For BaNa2MgP2O8 (P-3), we look for the biaxial strain in the (0001) plane at which the band gap equals 5.221 eV to within 0.008 eV. Each run uses PBE in VASP. Calculations can be done at -2.25, -1.5, -0.75 and 0 % only, which sets the resolution of the answer.

Starting from -1.5 %, the calculation returns 5.173 eV. The result falls short of the target. To find the direction, we run at -0.75 % and obtain 5.113 eV. Drawing a straight line through the last two points gives about -2.10 %. The nearest setting we can use, -2.25 %, yields 5.221 eV. The result is close enough to 5.221 eV, and no further runs are needed.

All runs so far are collected below in the order they were carried out.

```
strain (%)	band gap (eV)
-1.5	5.173
-0.75	5.113
-2.25	5.221
```